Finding the pressure that gives MgCdHF3 (Cmcm) a set volume per atom

Which pressure gives MgCdHF3 (Cmcm) a volume per atom of 11.59 Å³, within 0.07 Å³? Runs with PBEsol in VASP 6.6.1 settle it. No setting other than 0, 3, 6, 9 and 12 GPa can be run.

At 0 GPa, the first result is 12.49 Å³.

The current result is too high. Because pressure lowers the volume per atom, the step goes to 3 GPa. It gives 12.02 Å³.

A straight line through the last two results points to roughly 5.7 GPa. We take 6 GPa, the nearest setting available, and get 11.63 Å³.

The result is close enough to 11.59 Å³, and the search ends here.

For reference, the following table collects the runs described above in the order in which they were made.

| pressure (GPa) | volume per atom (Å³) |
|---|---|
| 0 | 12.49 |
| 3 | 12.02 |
| 6 | 11.63 |